The task is to find the pressure that brings the lattice parameter c of CaMg3H8 (Immm) to 6.59 Å, within 0.01 Å. Each run is a calculation with MACE-MPA-0 in MACE 0.3.16. Only the settings 0, 1.5, 3, 4.5 and 6 GPa can be computed. Values between them are not available.

We begin at 0 GPa. The result is 6.67 Å.

The current value is too high. We recall that pressure usually shortens the lattice parameters. This points to 3 GPa as the next setting, and the calculation gives 6.50 Å.

A straight line through the last two runs reaches the target at about 1.4 GPa. The nearest available setting is 1.5 GPa. It gives 6.58 Å.

This is within the tolerance. No further run is needed.